At which strain along [110] under uniaxial stress does the transverse strain of Mo (bcc) reach 0.16 %, within 0.03 %? Calculations with PBEsol in the unnamed code answer this. The data set covers -1, -0.5, +0.5 and +1 % and no other settings.

The first run, at −1 %, gives 0.31 %. The current value is too high. The next setting is +0.5 %, because a crystal that is stretched in one direction usually shrinks across it. The result is −0.15 %. By a straight line through the last two points, the target lies at about −0.51 %. Nearest setting: −0.5 %. Result: 0.15 %. That is within the tolerance. In total the search took three runs.